## Selecting from crystals of space group C2/m by longitudinal speed of sound

Among 10 crystals of space group C2/m, the search looks for a longitudinal speed of sound of 5.645 km/s, within 0.100 km/s. Each candidate is calculated in turn with PBE in CP2K 2026.2.

Known mean nearest-neighbour distance of the candidates, from earlier calculations, is listed below.

```
candidate	mean nearest-neighbour distance (Å)
Hf4ZnPt	2.8873
Pb6SeS5	3.0160
K2LaAlTe4	3.1211
Ge3Pb	2.5785
SiGe2	2.4095
K2LaScTe4	3.1691
Sr2ScTaO6	2.1183
Rb4PdPtC4	2.1936
KYC4	1.7632
HfNbO4	1.9723
```

Among crystals of space group C2/m, a larger mean nearest-neighbour distance has mostly gone with a lower longitudinal speed of sound in earlier results, and the choice follows this.

The first candidate is Ge3Pb. Its longitudinal speed of sound comes out at 3.540 km/s. To bring the value up, HfNbO4 follows, whose mean nearest-neighbour distance of 1.9723 Å is smaller. Result: 6.082 km/s. A linear estimate gives a mean nearest-neighbour distance of about 2.0765 Å. The closest remaining candidate is Sr2ScTaO6, at 2.1183 Å, with 6.405 km/s. The result for Sr2ScTaO6 moved away from the target, against the rule of thumb. Mean nearest-neighbour distance is not all that counts. The search goes on. Since we are above the target, we look for a larger mean nearest-neighbour distance. For SiGe2 it is 2.4095 Å, and the result is 5.689 km/s. This is the crystal that was sought, and the search ends.